# The pressure that gives Si (diamond) a chosen mean nearest-neighbour distance

The task is to find a pressure for Si (diamond). At that pressure, the mean nearest-neighbour distance should be 2.335 Å, within 0.004 Å. Calculations with spline MEAM in LAMMPS answer this. The settings at which a calculation may be performed are restricted to 0, 2, 4, 6 and 8 GPa.

A first calculation at 6 GPa gives 2.292 Å. So far the result was too low. It is known that pressure usually brings the atoms closer together. That pointed to 2 GPa as the next setting. The run gave 2.333 Å. The run at 2 GPa gives 2.333 Å. This meets the target of 2.335 Å. The search took two runs.